## Strain along [001] under uniaxial stress required for a target volume per atom in MgGeP2 (I-42d)

Calculations with r2SCAN in the unnamed plane-wave code were used to find the strain along [001] under uniaxial stress at which the volume per atom of MgGeP2 (I-42d) came to 22.059 Å³, to within 0.008 Å³. Runs were available for 0, +0.8, +1.6 and +2.4 %, and only for these.

The search began at +0.8 %, which gave 22.105 Å³. It is known that stretching a crystal usually gives it more volume. With the value too high, 0 % was chosen next and gave 22.055 Å³. This was within the tolerance, and the search ended after two runs.